We have 12 crystals that contain zinc and want the one whose mean nearest-neighbour distance is 2.79 Å, within 0.03 Å. Each candidate gets its own PBEsol calculation in the unnamed code, one after another.

To guide the choice, this is the mean atomic mass of every candidate, already known:

```
candidate	mean atomic mass (u)
Zn4CdS5 (R3m)	53.42
ZnHgSnTe3 (Imm2)	127.91
ZnCd3HgTe5 (Cm)	124.12
Y2ZnNiO6 (R-3)	39.79
CaZnNiP2 (I-4m2)	45.22
ZnCoPb2O4 (P4/mmm)	75.34
ScZn2Au (Heusler)	93.17
ZnCu (R-3m)	64.46
ZnBiAsSe (R3m)	107.06
ZnCdSe2 (R3m)	83.93
Zn3Ru (I4/mmm)	74.30
ZnNi2HgSb4 (P-3m1)	108.80
```

For crystals that contain zinc, earlier results show that the mean atomic mass and the mean nearest-neighbour distance mostly rise together, with a higher mean atomic mass going along with a larger mean nearest-neighbour distance, and that guides the search. First up is Y2ZnNiO6, which gives 1.95 Å. Since that is too low, ZnHgSnTe3, with a higher mean atomic mass of 127.91 u, is next. Result: 2.78 Å. With that result, close to 2.79 Å, this crystal is the one the search was looking for.